# The strain along [100] under uniaxial stress at which SiO2 (rutile) attains a specified maximum zone-centre phonon frequency without LO shift

For SiO2 (rutile), the question is which strain along [100] under uniaxial stress yields a maximum zone-centre phonon frequency without LO shift of 906.3 cm⁻¹, within 0.7 cm⁻¹. The answer is sought through PBE calculations performed with SIESTA. Only the settings -1.6, -0.8, 0, +0.8 and +1.6 % are accessible to the calculations.

The run at 0 % returns 914.6 cm⁻¹. Since the value is too high and the direction is not yet known, +0.8 % is tried next. The result is 910.7 cm⁻¹. A straight line through the last two runs reaches the target at about +1.70 %. The nearest available setting, +1.6 %, gives 906.3 cm⁻¹. The value is sufficiently close to the target of 906.3 cm⁻¹, and the search is complete after three runs.

All runs are summarised in the following table in chronological order.

| strain (%) | max. phonon at Γ, no LO shift (cm⁻¹) |
|---|---|
| 0 | 914.6 |
| 0.8 | 910.7 |
| 1.6 | 906.3 |